Using UPET at the PET-OMAD-S level, we search for the share of Pb replaced by Al at which Mg2Pb (antifluorite) attains a lattice parameter a of 6.802 Å, to within 0.002 Å. The search is restricted to the discrete settings 0, 6.25, 12.5 and 25 %.

Starting at 0 %, we obtain 6.826 Å. The starting setting lay at the end of the available range and produced a value that was too high. Only settings on one side are thus admissible, and 12.5 %, tested next, gives 6.802 Å. This value meets the target within the tolerance, and no further calculations are required.